# Adjustment of biaxial strain in the (0001) plane toward a set volume per atom for Li2TaNbO6 (R3)

The volume per atom of Li2TaNbO6 (R3) was to be brought to 11.111 Å³, within 0.030 Å³, by choosing the biaxial strain in the (0001) plane. Each run used PBE in VASP 6.6.1. Runs were possible only at 0, +1, +2 and +3 %.

At 0 %, the first run gave 10.849 Å³. The last value came out too low. As stretching a crystal usually gives it more volume, the appropriate side was clear, and +1 % produced 11.007 Å³. A straight line through the last two runs reached the target at about +1.7 %. The nearest available setting, +2 %, gave 11.169 Å³. Between +1 % and +2 %, adjacent among the available settings, the result passed through 11.111 Å³. Neither run was within the tolerance, however. The best was +2 % (11.169 Å³). Linear interpolation placed the target at roughly +1.6 %.